# Crystals of space group P-6m2 screened for density of states near the Fermi level

Goal: find, among 10 crystals of space group P-6m2, a crystal whose density of states near the Fermi level is within 0.01 states/eV per atom of 0.27 states/eV per atom. The density of states near the Fermi level of each candidate is calculated separately with SCAN in GPAW 26.7.0.

The candidates and their mean nearest-neighbour distances, as obtained in earlier calculations, are as follows.

```
candidate	mean nearest-neighbour distance (Å)
AlAu2Sn	2.702
HfMoN2	2.195
Zn3Ge3B2C2	2.080
RuMoGe	2.553
VRuGe	2.519
NbRuGe	2.585
TaNbC2	2.226
ZrMoN2	2.200
TaRuGe	2.580
TiMoN2	2.145
```

Earlier results for crystals of space group P-6m2 show that those with a larger mean nearest-neighbour distance mostly have a higher density of states near the Fermi level. This guides the choice of candidates.

Candidate 1, NbRuGe, yields 0.45 states/eV per atom.

Too high. Next is TaNbC2, whose mean nearest-neighbour distance is smaller at 2.226 Å. Result: 0.35 states/eV per atom.

The result exceeds the target. Moving to a smaller mean nearest-neighbour distance, we take Zn3Ge3B2C2 (2.080 Å), which gives 0.18 states/eV per atom.

The last two results, on a straight line, place the target near a mean nearest-neighbour distance of 2.157 Å. We take TiMoN2, the closest of the rest at 2.145 Å, and obtain 0.27 states/eV per atom.

Result: TiMoN2, with 0.27 states/eV per atom, meets the target of 0.27 states/eV per atom.